Among 15 films that contain sulfur, a crystal is sought with a surface energy of 0.286 J/m², within a tolerance of 0.020 J/m². The surface energy of each candidate is calculated in turn with PBEsol, using VASP.

The candidates, together with their mean nearest-neighbour distances from earlier calculations, are listed below.

| candidate | crystal structure | film | mean nearest-neighbour distance (Å) |
|---|---|---|---|
| LuCuS2(11-20) | P3m1 | 3.8 Å | 2.2950 |
| CdHgTeS(11-20) | P3m1 | 6.6 Å | 2.5523 |
| TaAgS3(001) | Pnma | 18.4 Å | 2.3641 |
| Mg2Zn3S5(11-20) | R3m | 5.8 Å | 2.3039 |
| TlS(101) | I4/mcm | 10.2 Å | 2.6048 |
| SnPbTeS(11-20) | R3m | 8.6 Å | 2.7478 |
| Hg5Se4S(11-20) | R3m | 4.3 Å | 2.5468 |
| BaNiS2(100) | P4/nmm | 6.5 Å | 2.4273 |
| Mg2SeS(110) | P4/mmm | 13.3 Å | 2.6005 |
| Mg4TeS3(11-20) | P3m1 | 6.2 Å | 2.4323 |
| Cd3Se2S(10-10) | P-3m1 | 13.6 Å | 2.5714 |
| MgCdS2(110) | P4/mmm | 8.0 Å | 2.6002 |
| GaCu2BS4(100) | I-4 | 10.2 Å | 2.0227 |
| Zn5SeS4(11-20) | R3m | 5.7 Å | 2.2784 |
| MgZn2CdS4(11-20) | R3m | 7.8 Å | 2.3168 |

The choice is guided by a trend in earlier results for films that contain sulfur: those with a larger mean nearest-neighbour distance mostly show a lower surface energy.

1. The first calculation, for Mg4TeS3(11-20), gives a surface energy of 0.482 J/m².
2. Being too high, this value points to a crystal with a larger mean nearest-neighbour distance. Cd3Se2S(10-10), with 2.5714 Å, is calculated next and gives 0.559 J/m².
3. Contrary to the rule of thumb, the calculation for Cd3Se2S(10-10) moves the result away from the target, so factors other than the mean nearest-neighbour distance must play a part. The search continues. Since the value exceeds the target, the next candidate should have a larger mean nearest-neighbour distance. The choice falls on SnPbTeS(11-20) (2.7478 Å), which gives 0.299 J/m².

This identifies the crystal sought, and the search concludes after three runs.